Searching among single layers that contain sulfur for a wanted minimum direct gap

Which of 13 single layers that contain sulfur has a minimum direct gap of 1.863 eV, within 0.080 eV? To find out, the minimum direct gap is calculated for one candidate at a time with r2SCAN+rVV10 in the unnamed plane-wave code. Earlier calculations give the mean nearest-neighbour distance of each candidate, and these values are listed in the table below.

```
candidate      mean nearest-neighbour distance (Å)
GaIn3Se3S                                    2.521
Pb2SeS                                       2.723
SnS                                          2.569
HgSO4                                        1.586
ZrTiSnS6                                     2.472
Ga3SeS2                                      2.352
In2SeS                                       2.553
SnS2                                         2.570
Li3ScGa2S6                                   2.340
Ge2SnSe3S3                                   2.493
Pt4SeS3O4                                    2.205
ScGe2SbS5                                    2.626
Ga2Bi2Te2SeS3                                2.613
```

Earlier results for single layers that contain sulfur show that those with a larger mean nearest-neighbour distance mostly have a smaller minimum direct gap. This trend guides the choice of which candidate to try next.

For the first candidate, Ga3SeS2, the minimum direct gap is found to be 2.842 eV. Being above the target, the result points toward a larger mean nearest-neighbour distance, so we calculate Pb2SeS (2.723 Å) and find 1.817 eV. Because this result meets the target of 1.863 eV within the tolerance, this crystal is the one the search was after.